I wanted to find out which of 8 crystals that contain sodium had an effective electron mass of 0.29 mₑ, within 0.04 mₑ. The candidates were calculated one at a time with PBE+D3(BJ) in VASP. All crystals had first been relaxed with PBE, and these structures were then used for the calculations. From earlier calculations, the band gap of every candidate was already known. These values are listed below.

| candidate | structure | band gap (eV) |
|---|---|---|
| NaLiS2 | P3m1 | 1.163 |
| Na2Li2SeS3 | P3m1 | 0.890 |
| Na4Li2CdCl8 | I4/mmm | 4.161 |
| NaLiSe2 | P3m1 | 0.328 |
| Na4GeCS6 | Cm | 1.292 |
| NaLiSeS | P3m1 | 0.649 |
| NaCu7O4 | C2/m | 0.765 |
| NaLi5CdCl8 | Immm | 4.180 |

Earlier results for crystals that contain sodium showed that those with a larger band gap mostly had a larger effective electron mass, and this was used to guide the choice of candidates.

The search began with NaCu7O4. Its effective electron mass came out as 1.45 mₑ.

The value was too high. The next candidate therefore had a smaller band gap: NaLiSe2, with 0.328 eV, which gave 0.21 mₑ.

A straight line through the last two results put the target at a band gap of about 0.356 eV. Of the remaining candidates, NaLiSeS came closest, with 0.649 eV, and it gave 0.35 mₑ.

In total, three runs were made. Judging from the results and the rule used for the search, the band gap of the wanted crystal was expected to lie between 0.328 eV and 0.649 eV. None of the remaining candidates had a band gap in this range, so the search ended there. The closest value had been 0.35 mₑ, obtained for NaLiSeS.